Of 13 crystals of four elements, we looked for one with a band gap of 1.417 eV to within 0.080 eV, calculating the band gap with RPBE in GPAW for one candidate at a time. All structures had first been relaxed with PBE.

Below is the mean atomic mass of each candidate, which was known before the search.

<table>
<tr><th>candidate</th><th>structure</th><th>mean atomic mass (u)</th></tr>
<tr><td>Mn2Cd4Te3Se3</td><td>Pm</td><td>98</td></tr>
<tr><td>ScTaInC</td><td>P-3m1</td><td>88</td></tr>
<tr><td>BaZrAl4Ge4</td><td>P2/m</td><td>63</td></tr>
<tr><td>Li2TaAsO6</td><td>R-3</td><td>37</td></tr>
<tr><td>ZrTiGe2O8</td><td>P-42m</td><td>34</td></tr>
<tr><td>K2TaNbO6</td><td>Fm-3m</td><td>45</td></tr>
<tr><td>KZrCuS3</td><td>Cmcm</td><td>48</td></tr>
<tr><td>CaHfSO2</td><td>P4/mmm</td><td>57</td></tr>
<tr><td>HfCd2SnO6</td><td>I4/m</td><td>62</td></tr>
<tr><td>In3Cu2Ag2Sn</td><td>Pmm2</td><td>101</td></tr>
<tr><td>GaBSbAs</td><td>Pmm2</td><td>69</td></tr>
<tr><td>Mg2SiSnN4</td><td>I-4</td><td>31</td></tr>
<tr><td>Ba2NbAlO6</td><td>Pmm2</td><td>49</td></tr>
</table>

For crystals of four elements, a higher mean atomic mass had mostly come with a smaller band gap in earlier results, so the search followed that trend. The search began with Ba2NbAlO6, at 0.557 eV. The value fell short of the target, so we moved to a lower mean atomic mass and took ZrTiGe2O8 (34 u), which gave 1.469 eV. This was the crystal being looked for, and the search ended there.